This entry tracks the search for the biaxial strain in the (001) plane that brings the mean nearest-neighbour distance of W2Si3Ge (Amm2) to 2.5913 Å, within 0.0010 Å, using r2SCAN calculations in VASP. We only have calculations at 0, +0.8, +1.6 and +2.4 %, so those are the settings to choose from.

A first calculation at 0 % comes out at 2.6039 Å. An extreme setting was tried first. The value there is too high. Only one direction is left open. Setting +1.6 % is run next. It yields 2.5918 Å. That counts as a match for the target, and the search ends here after two runs.